This search looks for the biaxial strain in the (001) plane at which the density of Zn3CdO4 (Cm) equals 5.688 g/cm³ within 0.007 g/cm³. Each run is a SevenNet-l3i5 calculation in SevenNet. The available settings are 0, +0.75, +1.5 and +2.25 %. I cannot run the calculation at any other value.

Starting at 0 %, I get 5.737 g/cm³. At this point the result was too high. It is known that stretching a crystal usually lowers its density, so the next run used +0.75 % and gave 5.702 g/cm³. The change helped but not enough. Going on to +2.25 %, I get 5.636 g/cm³. The target lies between the results at +0.75 % and +2.25 %, so I run at +1.5 %, which lies between them. It gives 5.669 g/cm³. No setting meets the target. Settings +0.75 % and +1.5 % are neighbours, and 5.688 g/cm³ falls between their results, yet both miss by more than the tolerance. I report +0.75 % as the closest, at 5.702 g/cm³, and note that linear interpolation puts the target near +1.07 %.